In this exercise we look among 13 crystals that contain zinc for one with a band gap of 1.251 eV, within 0.090 eV. The band gap is calculated for one candidate at a time with PBEsol in CP2K 2026.2. The structures entering these calculations come from an earlier relaxation with LDA. We can use the mean atomic mass, which is already known for all candidates, and which the table below lists.

| candidate | structure | mean atomic mass (u) |
|---|---|---|
| Sr2ZnMoO6 | Fm-3m | 43.26 |
| MgZnSe2 | P6_3mc | 61.91 |
| MgZn2S3 | Cc | 41.87 |
| ZnAl4Pt | I422 | 61.40 |
| BaSrZnMoO6 | F-43m | 48.23 |
| BaSrZnMoO6 | R-3m | 48.23 |
| ZnHgS2 | R-3m | 82.52 |
| ScZnInO4 | R3m | 41.31 |
| Zn8Cd2TeSe4S5 | Pm | 67.58 |
| BaVZnO4 | I4mm | 45.38 |
| BaSr2Zn3O6 | C2 | 50.39 |
| Zn8Cd2Te5Se4S | Pm | 86.69 |
| Zn4CdSe2S3 | R3m | 62.81 |

Since earlier results for crystals that contain zinc show that those with a higher mean atomic mass mostly have a smaller band gap, we let the mean atomic mass guide our choice.

The first candidate is BaSr2Zn3O6, and the calculation gives 2.278 eV. Since we are above the target, the next candidate should have a higher mean atomic mass. We choose Zn8Cd2TeSe4S5, whose mean atomic mass is 67.58 u, and get 0.869 eV. A straight line through the last two results puts the target at a mean atomic mass of about 62.92 u. Of the candidates left, Zn4CdSe2S3 is closest, at 62.81 u. It gives 1.235 eV. This matches the target of 1.251 eV, so the search stops after three runs.